**A crystal with the wanted linear thermal expansion coefficient at 300 K among crystals of space group I4_1md**

Which of these 10 crystals of space group I4_1md has a linear thermal expansion coefficient at 300 K of 4.27 ×10⁻⁶/K, within 0.30 ×10⁻⁶/K? The linear thermal expansion coefficient at 300 K is calculated with PBEsol in VASP, one candidate at a time.

Here is the Debye temperature for each candidate, taken from earlier calculations.

\begin{tabular}{lr}
\hline
candidate & elastic Debye temperature (K) \\
\hline
WAs & 337.70 \\
LaAlGe & 350.99 \\
GeSnO4 & 572.46 \\
LaAlSi & 409.04 \\
NbN & 811.19 \\
YAlGe & 381.77 \\
RuSiO4 & 805.16 \\
HfSnO4 & 492.52 \\
MoAs & 421.56 \\
MgZnF4 & 479.43 \\
\hline
\end{tabular}

The choice is guided by earlier results for crystals of space group I4_1md, where the linear thermal expansion coefficient at 300 K is mostly smaller when the Debye temperature is higher. A first calculation for MgZnF4 gives a linear thermal expansion coefficient at 300 K of 8.81 ×10⁻⁶/K. That is too high, so next comes a crystal with a higher Debye temperature: NbN, at 811.19 K. It gives 4.23 ×10⁻⁶/K. This crystal is the one we were after, and the search ends.